For HfMoN2 (P-6m2), which pressure brings the volume per atom to 10.40 Å³? We accept a result within 0.02 Å³. Calculations are done with PBEsol, using VASP. The available settings are 0, 5, 10 and 15 GPa. No other values can be run.

First run: 0 GPa. Result: 10.70 Å³. The value so far is too high. Since pressure lowers the volume per atom, the next setting is 5 GPa. It gives 10.54 Å³.

The last two runs define a straight line. It meets the target at roughly 9.4 GPa. At 10 GPa, the nearest setting, we get 10.39 Å³. This meets the target of 10.40 Å³. The search took three runs.

Table of runs, in the order made:

| pressure (GPa) | volume per atom (Å³) |
|---|---|
| 0 | 10.70 |
| 5 | 10.54 |
| 10 | 10.39 |